Searching crystals of three elements for a target cohesive energy

We look for a crystal among 11 crystals of three elements whose cohesive energy is 3.02 eV/atom, to within 0.09 eV/atom. Each candidate is calculated separately with PBE+D3(BJ), using the unnamed code. We already know the mean atomic mass of all candidates, as listed here.

| candidate | mean atomic mass (u) |
|---|---|
| ZrGeTe (P4/nmm) | 97.2 |
| ZnSnN2 (Pna2_1) | 53.0 |
| HfSiO4 (I4_1/amd) | 45.1 |
| Ge2Sb2Te5 (Cm) | 114.1 |
| CsGeBr3 (Pm-3m) | 89.1 |
| SnSeS (P3m1) | 76.6 |
| CsCaF3 (cubic perovskite) | 46.0 |
| LiInTe2 (chalcopyrite) | 94.2 |
| GeSb2Te4 (R3m) | 118.1 |
| MgO2H2 (P-3m1) | 11.7 |
| GeSb2Te4 (R-3m) | 118.1 |

Among crystals of three elements, a higher mean atomic mass mostly goes with a lower cohesive energy, as earlier results show. We use this to choose which candidate to calculate.

For SnSeS, the first candidate, the cohesive energy is 3.62 eV/atom. Too high. The next candidate should have a higher mean atomic mass, so we take LiInTe2, whose mean atomic mass is 94.2 u. Result: 3.11 eV/atom. This crystal is therefore the one we were looking for, and the search ends after two runs.